### Search for a target mean nearest-neighbour distance among crystals that contain tin

Calculations with HSE06 in the unnamed code, made for one candidate at a time, are used to identify which of 14 crystals that contain tin has a mean nearest-neighbour distance of 1.9834 Å, within 0.0200 Å.

The mean atomic mass is already known for every candidate and is listed below.

| candidate | mean atomic mass (u) |
|---|---|
| Ag4Au4Sn (Imm2) | 148.67 |
| CdCu2SnTe4 (Aem2) | 108.58 |
| Cs2Sn2Br5Cl (Pmc2_1) | 93.82 |
| MgSn2Pb2Se5 (Imm2) | 107.10 |
| PtSn (NiAs type) | 156.90 |
| ZnCu2SnSe3S (Cm) | 72.52 |
| Ni4CuSn2Sb (I4/mmm) | 82.19 |
| ZrSnO4 (C2/m) | 45.66 |
| Au5Sn (R32) | 183.93 |
| SnSe2 (I-42d) | 92.22 |
| ZnAg2SnSe3S (Cm) | 83.60 |
| Ni5Sn (R32) | 68.70 |
| LiPd2Sn (Heusler) | 84.62 |
| Sn2C (antifluorite) | 83.14 |

Previous results show a trend within crystals that contain tin: a higher mean atomic mass mostly goes with a larger mean nearest-neighbour distance. The search uses this to choose.

1. For the first candidate, PtSn, the mean nearest-neighbour distance comes out as 2.7399 Å.
2. Since the result exceeds the target, the next candidate is Ni5Sn, with a lower mean atomic mass of 68.70 u. Its result is 2.5177 Å.
3. A lower mean atomic mass is needed after this high result, and ZrSnO4, at 45.66 u, is calculated next, giving 1.9903 Å.

With this value inside the tolerance, the search is complete after three runs.